Finding a specified formation energy among crystals that contain cadmium

Which of 10 crystals that contain cadmium has a formation energy of -0.1458 eV/atom, within 0.0300 eV/atom? We answer this by calculating one candidate at a time with LDA in SIESTA 5.4.2. The following table gives, for each candidate, the mean nearest-neighbour distance as found in earlier calculations.

| candidate | structure | mean nearest-neighbour distance (Å) |
|---|---|---|
| CdPbTe2 | P-6m2 | 2.874 |
| LiCdN | half-Heusler | 2.274 |
| MgCd2TeSe2 | Cmc2_1 | 2.605 |
| ZnCdSe2O6 | P2_1/c | 1.862 |
| BaCd2SbP | P3m1 | 2.798 |
| Mg2Cd4Te3Se3 | P3m1 | 2.639 |
| CdHg4Te5 | Imm2 | 2.791 |
| CdAg2GeTe4 | I-42m | 2.679 |
| MnZnCdTe3 | Imm2 | 2.674 |
| CdSb4 | P2_1/c | 2.850 |

Earlier results for crystals that contain cadmium show that those with a larger mean nearest-neighbour distance mostly have a higher formation energy. This guides the choice of the next candidate.

1. Run 1: Mg2Cd4Te3Se3, which gives -0.5579 eV/atom.
2. That is too low, so a crystal with a larger mean nearest-neighbour distance is next: CdSb4, with a mean nearest-neighbour distance of 2.850 Å. It gives 0.1116 eV/atom.
3. A straight line through the last two results puts the target at a mean nearest-neighbour distance of about 2.769 Å. Of the remaining candidates, CdHg4Te5 (2.791 Å) comes nearest. It gives -0.1563 eV/atom.

That meets the target of -0.1458 eV/atom, so the search stops with this crystal.